## LaAlO3 (cubic perovskite): biaxial strain in the (001) plane required for a target mean nearest-neighbour distance

The question is at which biaxial strain in the (001) plane the mean nearest-neighbour distance of LaAlO3 (cubic perovskite) reaches 2.0357 Å, within 0.0020 Å. Calculations with PBE in VASP 6.6.1 answer it. Runs could be performed at -2, -1, 0, +1 and +2 % and at no other settings.

The search starts at 0 %, which gives 2.0632 Å. The result is too high, and because stretching a crystal usually moves its atoms apart, the search moves to −1 %, where the value is 2.0493 Å.

A linear estimate from the last two runs puts the target near −2.0 %. The closest setting available is −2 %, which gives 2.0356 Å. With this value inside the tolerance, no further runs are needed.